At what biaxial strain in the (001) plane does the minimum direct gap of BPO4 (I-4) reach 9.74 eV, within 0.01 eV? We answer this with HSE06@PBE calculations in GPAW. All structures used here were relaxed beforehand with r2SCAN. Runs are limited to 0, +0.5, +1 and +1.5 %, and no intermediate settings are available.

At 0 %, the starting point, the result is 9.79 eV.

A value that is too high at the outermost setting leaves only one direction for the search. The next run therefore used +0.5 %, and the value obtained was 9.74 eV. The result is within the tolerance of the target value, so no further runs are needed.